# Tuning the pressure of HfN (rock salt) by uniaxial strain along z

At which uniaxial strain along z does the pressure of HfN (rock salt) reach −4.0 GPa, within 0.5 GPa? Calculations with LDA in the unnamed code answer this. Values are available at -3, -2.5, -2, -1.5, -1, -0.5, +0.5, +1, +1.5, +2, +2.5 and +3 %. Other settings have no entries.

We start at −2.5 %. This gives 8.5 GPa.

The last value was too high. It is known that stretching a crystal lowers the pressure in it. The next run therefore uses −0.5 %, and the result is 1.5 GPa.

A linear estimate from the last two runs gives about +1.07 %. We run at the nearest setting, +1 %, and get −2.9 GPa.

The last two runs give a linear estimate of about +1.38 %. The next run is at +1.5 %, the nearest available setting. It gives −4.2 GPa.

This is close enough to −4.0 GPa. The search is complete.